# Finding a crystal with a set substitution energy among gallium-doped crystals

Using HSE06 in the unnamed code, I calculate the substitution energy of one candidate at a time, looking among 12 gallium-doped crystals for a value of 0.45 eV within 0.10 eV. Earlier calculations give the change in volume per atom of each candidate:

| candidate | crystal structure | defect | change in volume (%) |
|---|---|---|---|
| MgSe | wurtzite | Ga-doped, cell of 48 atoms | 0.365 |
| Ti3AlC | Pm-3m | Ga-doped, cell of 40 atoms | −0.161 |
| Al6InSb7 | R3m | Ga-doped, cell of 56 atoms | −0.707 |
| InBiO3 | R3c | Ga-doped, cell of 40 atoms | −1.721 |
| InRh | CsCl type | Ga-doped, cell of 32 atoms | −1.032 |
| InAs | wurtzite | Ga-doped, cell of 36 atoms | −1.163 |
| Al6C3N2 | R-3m | Ga-doped, cell of 44 atoms | 0.345 |
| CdO | rock salt | Ga-doped, cell of 32 atoms | −0.935 |
| ZnCN2 | I-42d | Ga-doped, cell of 32 atoms | 0.964 |
| Sr2SnO4 | Cmce | Ga-doped, cell of 28 atoms | −1.711 |
| B13C2 | R-3m | Ga-doped, cell of 60 atoms | 2.183 |
| AlAgTe2 | I-42d | Ga-doped, cell of 32 atoms | 0.030 |

Earlier results for gallium-doped crystals show that those with a larger change in volume per atom mostly have a higher substitution energy. I use this to guide the choice.

1. Starting with Ga-doped Al6InSb7, I obtain −0.18 eV.
2. Too low. I pick Ga-doped Ti3AlC, with a larger change in volume per atom of −0.161 %, and get −0.17 eV.
3. That is too low, so I turn to a crystal with a larger change in volume per atom: Ga-doped Al6C3N2, at 0.345 %. It gives 1.29 eV.
4. The linear estimate from the last two runs is a change in volume per atom near 0.054 %. The closest remaining candidate is Ga-doped AlAgTe2, at 0.030 %. It gives 0.39 eV.

This is the crystal I was looking for, so the search ends here.